Aim: among 13 crystals that contain zinc, find one with a volume per atom of 9.161 Å³, within 0.700 Å³. Candidates are calculated one by one with SevenNet-0+D3(BJ) in SevenNet. Already known for all candidates is the mean atomic mass:

| candidate | structure | mean atomic mass (u) |
|---|---|---|
| MgZnAl4O8 | F-43m | 23.26 |
| Zn5Cd2Te6S | R3m | 96.38 |
| Zn5Te3Se2 | R3m | 86.76 |
| Mg2Zn3CdO6 | Cm | 37.76 |
| ZnS | P6_3mc | 48.72 |
| Zn5SeS4 | Imm2 | 53.41 |
| Mg2ZnCl6 | C2/m | 36.30 |
| ZnSe | R3m | 72.18 |
| Sr2ZnBiP | P2_1/m | 96.11 |
| ZnCdTeSe | R3m | 96.09 |
| LaZnPO | P4/nmm | 62.82 |
| ZnGeO3 | R-3 | 37.20 |
| ScZnGaO4 | R3m | 34.87 |

The choice is guided by earlier results for crystals that contain zinc: a higher mean atomic mass has mostly come with a larger volume per atom.

Sr2ZnBiP comes first. Its volume per atom is 30.286 Å³.

To come down, the next choice is ScZnGaO4, whose mean atomic mass of 34.87 u is lower. It gives 11.457 Å³.

A straight line through the two latest results reaches the target at a mean atomic mass of about 27.40 u. Next is MgZnAl4O8, the closest left at 23.26 u, giving 9.546 Å³.

This is the crystal that was wanted, and the search ends.